The strain along [001] under uniaxial stress at which ZrGeTe4 (Cmc2_1) reaches a desired minimum direct gap

To find where the minimum direct gap of ZrGeTe4 (Cmc2_1) comes to 0.458 eV, within 0.006 eV, we vary the strain along [001] under uniaxial stress and calculate each setting with PBE in GPAW 26.7.0. Before these calculations, r2SCAN+D3(BJ) relaxes the crystal structures. Only the settings -3.6, -2.4, -1.2 and 0 % are available for calculation.

At 0 %, the calculation returns 0.331 eV. The search starts at an extreme setting, and the value there is too low. That leaves only one direction to go. Setting -1.2 % comes next and yields 0.371 eV. Drawing a straight line through the two latest points puts the target near -3.8 %. At -3.6 %, the nearest setting we can use, the value is 0.456 eV. This one is within the tolerance, and the search finishes.

The following table collects each calculation from the text, in the sequence in which it ran.

```
strain (%)	minimum direct gap (eV)
0	0.331
-1.2	0.371
-3.6	0.456
```